At which pressure does the lattice parameter a of GePbO2 (Cm) reach 4.9082 Å, within 0.0100 Å? Calculations with rev-vdW-DF2 in VASP are used to answer this question. Calculations are available only at the following settings: 0, 2, 4 and 8 GPa.

The search begins at 0 GPa, where the result is 4.9780 Å. It is well established that pressure usually shortens the lattice parameters. As the current result was too high, the setting 4 GPa was the sensible next choice, and it returned 4.8464 Å. A straight line through the last two runs reaches the target at about 2.1 GPa. The nearest available setting is 2 GPa, which gives 4.9040 Å. With this result inside the tolerance, the search is complete after three runs.